## Search over biaxial strain in the (0001) plane for the target mean nearest-neighbour distance of WMoTe2Se2 (P-6m2)

The task is to determine the biaxial strain in the (0001) plane that brings the mean nearest-neighbour distance of WMoTe2Se2 (P-6m2) to 2.6431 Å within 0.0020 Å. All runs use MACE-MPA-0+D3(BJ) in MACE. The accessible settings are limited to -1.2, 0, +1.2 and +2.4 %.

The first run, at 0 %, gives 2.6307 Å.

The current value is too low. Since stretching a crystal usually moves its atoms apart, the next run uses +2.4 %. It gives 2.6471 Å.

With the target between the results at 0 % and +2.4 %, the intermediate setting +1.2 % is run next and gives 2.6386 Å.

The results for the adjacent settings +1.2 % and +2.4 % enclose 2.6431 Å, yet each lies outside the tolerance. The closest result belongs to +2.4 % and amounts to 2.6471 Å. Joining the two results by a straight line gives an estimate of about +1.8 % for the target.